Using MACE-MPA-0 in MACE 0.3.16, we search for the pressure that gives LiNiO2 (R-3m) a lattice parameter c of 13.978 Å, within 0.020 Å. The choice is limited to 0, 2, 4 and 8 GPa, because runs were possible only at these settings.

At 0 GPa, the first calculation gives 14.360 Å.

Up to this point the value was too high. It is known that pressure usually shortens the lattice parameters, so the search moved to 2 GPa and obtained 14.225 Å.

A straight line through the last two runs reaches the target at about 5.7 GPa. The nearest available setting is 4 GPa, which gives 14.120 Å.

A linear estimate based on the last two runs points to about 6.7 GPa. We therefore run at 8 GPa, the closest available setting, and obtain 13.970 Å.

This meets the target within the tolerance, which ended the search.